## Screening crystals that contain sulfur for a wanted bulk modulus

We have 9 crystals that contain sulfur and want the one whose bulk modulus is 61.79 GPa, within 1.00 GPa. Each candidate gets its own SevenNet-l3i5 calculation in SevenNet 0.13.0, one after another. Each candidate's volume per atom is already known from earlier calculations, and the table below lists them:

```
candidate            volume per atom (Å³)
MgZn7S8 (Pm)                        20.62
MgCdS2O8 (Amm2)                     12.53
Mg3ZnSeS3 (Pm-3m)                   18.40
Zn5Te2Se2S (R3m)                    25.33
Sn6Se5S (P2/m)                      27.31
Al3Ga5Te2Se2S4 (P1)                 27.07
Eu3Te2S (P-3m1)                     32.19
MgZn3Se2S2 (R3m)                    22.65
TaNbS8 (P422)                       19.18
```

Earlier results for crystals that contain sulfur show that a larger volume per atom mostly goes with a lower bulk modulus, and we use that to pick the next candidate.

The first candidate is Mg3ZnSeS3, with a bulk modulus of 71.44 GPa.

The value lies above the target. A crystal with a larger volume per atom should help, so MgZn3Se2S2 (22.65 Å³) is next, giving 60.00 GPa.

A straight line through the last two results puts the target at a volume per atom of about 21.99 Å³. Among the candidates left, MgZn7S8 comes nearest with 20.62 Å³, and it gives 66.12 GPa.

So here is where the search ends up. Going by the results so far and the rule we used to steer it, the crystal we want should have its volume per atom somewhere between 20.62 Å³ and 22.65 Å³, but none of the untried candidates falls in that window. After three runs, the closest we got was the value of MgZn3Se2S2, at 60.00 GPa.